For Cd3Hg2Se2S3 (R3m), we look for the biaxial strain in the (0001) plane giving a density of 5.99 g/cm³, accepting results within 0.01 g/cm³. The calculations use PBE in the unnamed code. The workflow supports runs at the following settings only: -1.5, -1, -0.5 and 0 %.

A first calculation at −1.5 % returns 6.03 g/cm³. Because stretching a crystal usually lowers its density and the current value is too high, the workflow selects −1 % as the next setting. It returns 5.99 g/cm³. With this value inside the tolerance, the workflow finishes.